The aim is to find the shear strain between [001] and [110] at which the mean nearest-neighbour distance of Ba2ZrSnO6 (Fm-3m) reaches 2.270 Å, to within 0.001 Å. Calculations with SevenNet-l3i5 in SevenNet 0.13.0 are used for this. Calculations are restricted to 0, +1.2, +2.4 and +3.6 %, with no values in between.

The first run, at 0 %, gives 2.277 Å. An extreme setting was tried first and gave too high a value. The remaining options all lie on one side, so +2.4 % comes next: 2.272 Å. The straight line through the two most recent runs meets the target at about +3.4 %. At +3.6 %, the nearest setting, the result is 2.269 Å. That meets the target of 2.270 Å within the tolerance, and the search stops after three runs.